The aim here is to find the biaxial strain in the (001) plane at which SrF2 (fluorite) attains a birefringence of 0.003, to within 0.001. The answer comes from calculations with PBEsol, run in VASP 6.6.1. Within this study, a crystal can be computed at -2.25, -1.5, -0.75 and 0 % only.

The first run, at -0.75 %, gives 0.005.

The value exceeds the target. Since one point alone gives no direction, a further run follows at 0 %, yielding 0.000.

Between the neighbouring settings -0.75 % and 0 %, the results straddle 0.003, and neither is close enough to count as a success. Of the two, -0.75 % comes nearer, giving 0.005. A linear estimate places the target at roughly -0.45 %.